### Finding the strain along [0001] under uniaxial stress that sets the mean nearest-neighbour distance of AlCuAg (P3m1)

The mean nearest-neighbour distance of AlCuAg (P3m1) should come to 2.70 Å, give or take 0.01 Å. We vary the strain along [0001] under uniaxial stress and compute the mean nearest-neighbour distance with EAM in LAMMPS. The available settings are -2.4, -1.2, 0, +1.2 and +2.4 %. No other settings can be run.

We start at +1.2 %. The result is 2.73 Å. So far the result is too high. We know that stretching a crystal usually moves its atoms apart. This points to 0 %, which gives 2.72 Å. A straight line through the last two runs reaches the target near -2.4 %. The closest available setting is -2.4 %, which gives 2.68 Å. From the last two runs, a straight line hits the target at roughly -1.2 %. At -1.2 %, the closest setting, the result is 2.70 Å. The result meets the tolerance. We stop here.